Question: at which biaxial strain in the (001) plane does the density of Ni2Pd2Si3Ge (Pm) reach 7.369 g/cm³, within 0.009 g/cm³? Answered with PBEsol calculations in GPAW 26.7.0. The available settings are 0, +1, +2 and +3 %, and no runs can be made at other values.

Initial setting 0 % gives 7.421 g/cm³. So far the result is too high. Because stretching a crystal usually lowers its density, the search moves to +2 %. The result there is 7.304 g/cm³. From a linear estimate, the target lies at about +0.9 %. Running the nearest setting, +1 %: 7.364 g/cm³. That lies close enough to the target of 7.369 g/cm³, and the search stops here after three runs.